### Share of In replaced by Al as a handle on the lattice parameter a of InSe (P6_3/mmc)

We look for the share of In replaced by Al at which InSe (P6_3/mmc) has a lattice parameter a of 3.9359 Å, within 0.0300 Å, using rev-vdW-DF2 in VASP 6.6.1. The set of possible settings is limited to 0, 12.5, 62.5, 75 and 100 %.

Starting at 12.5 %, we get 4.0105 Å.

Too high so far, and with one point the direction is unknown. The run at 62.5 % gives 3.8511 Å.

The search stops without a setting that hits 3.9359 Å within the tolerance. The results for the neighbouring settings 12.5 % and 62.5 % bracket the target, and 12.5 % is the closer of the two, at 4.0105 Å. A linear estimate places the target at roughly 36 %.